## Which biaxial strain in the (0001) plane gives WMoSe2S2 (P3m1) the minimum direct gap we want?

At which biaxial strain in the (0001) plane does the minimum direct gap of WMoSe2S2 (P3m1) reach 1.880 eV, to within 0.010 eV? Calculations with GLLB-SC in GPAW 26.7.0 can answer that. Structural relaxation was done beforehand, with PBE+D3(BJ). The search is confined to -1, -0.5, 0, +0.5 and +1 %, as these are the only settings at which runs can be made.

The first run, at 0 %, gives 1.737 eV. With the value too low and no direction yet known, the next calculation goes to -1 %. It returns 1.874 eV. With that, the target of 1.880 eV is met within the tolerance after two runs.